**The pressure at which NaN3 (R-3m) attains a specified maximum zone-centre phonon frequency without LO shift**

At which pressure does the maximum zone-centre phonon frequency without LO shift of NaN3 (R-3m) reach 2370.9 cm⁻¹, within 6.0 cm⁻¹? This is determined here through PBEsol calculations in VASP. Calculations are available only at the following settings: 0, 2.5, 5, 7.5 and 10 GPa.

The run at 0 GPa returns 2250.7 cm⁻¹. An extreme setting was used for the first run, and the resulting value fell short of the target. The remaining settings all lie on one side of it. Of these, 2.5 GPa came next and gave 2287.1 cm⁻¹.

The straight line through the previous two results meets the target at about 8.3 GPa. Taking the nearest available setting, 7.5 GPa, the value obtained is 2343.2 cm⁻¹. From the last two runs, a linear estimate puts the target at approximately 10.0 GPa. The nearest setting that can be used is 10 GPa, which gives 2367.1 cm⁻¹. This meets the target within the tolerance. The search concludes after four runs.